## TaNb2AlW4 (P4/mmm): the biaxial strain in the (110) plane that gives a wanted volume per atom

Using VASP 6.6.1 and PBE, we sought the biaxial strain in the (110) plane at which the volume per atom of TaNb2AlW4 (P4/mmm) comes to 17.12 Å³, with a tolerance of 0.03 Å³. No setting other than 0, +1.2, +2.4 and +3.6 % can be run.

First result: 16.78 Å³, at 0 %. +1.2 % is run next, because the value is too low and stretching a crystal usually gives it more volume. It gives 16.96 Å³. A linear estimate from the last two runs puts the target at about +2.3 %, so we run the closest setting, +2.4 %, and get 17.12 Å³. That is within tolerance, so no further run is needed. The search took three runs.